Calculations with PBE in VASP are used to find the biaxial strain in the (100) plane that brings the density of Si2GeSn3N8 (Pm) to 4.99 g/cm³, within 0.01 g/cm³. Calculations are available only at the following settings: -1, 0, +1 and +2 %.

A first run is made at 0 %. It gives 5.12 g/cm³.

Because stretching a crystal usually lowers its density and the value so far is too high, +2 % is the setting to try next. It gives 5.00 g/cm³. The value falls inside the tolerance around the target, 4.99 g/cm³, and the search ends.